The question here is at which biaxial strain in the (110) plane the volume per atom of BaSrHf2O6 (I-42m) reaches 14.580 Å³, within 0.040 Å³. Calculations with PBE in CP2K are used to answer it. Within this work, runs are possible at -2, -1, 0, +1 and +2 % and at no other settings.

At +2 %, the first run yields 14.784 Å³. It is known that stretching a crystal usually gives it more volume. With the present value too high, the next run therefore uses 0 %, which yields 14.355 Å³. According to a linear estimate from the last two runs, the target lies near +1.0 %. The closest available setting, +1 %, gives 14.567 Å³. The tolerance is satisfied at this point, which concludes the search.